## Searching crystals of space group C2/m for a wanted minimum direct gap

The question is which of 13 crystals of space group C2/m reaches a minimum direct gap of 0.85 eV within 0.10 eV. Each candidate gets its own r2SCAN calculation in VASP. The crystal structures were relaxed beforehand with PBE, not with the method used here.

The mean atomic mass is already known for every candidate and is listed below.

| candidate | mean atomic mass (u) |
|---|---|
| ZrHfO4 | 55.6 |
| Ag2SiPbS4 | 72.4 |
| YScN2 | 40.5 |
| Si | 28.1 |
| SiGeSn2O8 | 38.8 |
| Ga2O3 | 37.5 |
| Sc2GaN3 | 33.6 |
| CdPbTe2 | 143.7 |
| Mg4ZnO5 | 24.3 |
| Si3GeO8 | 23.7 |
| ZrTiZn2O6 | 36.6 |
| YAlSi2O7 | 25.8 |
| Pb6S5O | 118.3 |

I rely on a trend seen in earlier results for crystals of space group C2/m: those with a higher mean atomic mass mostly have a smaller minimum direct gap. Starting with Pb6S5O, I obtain a minimum direct gap of 0.65 eV. Too low, so I move to a lower mean atomic mass and pick Ag2SiPbS4 (72.4 u). The result is 0.89 eV. This is the crystal I was looking for.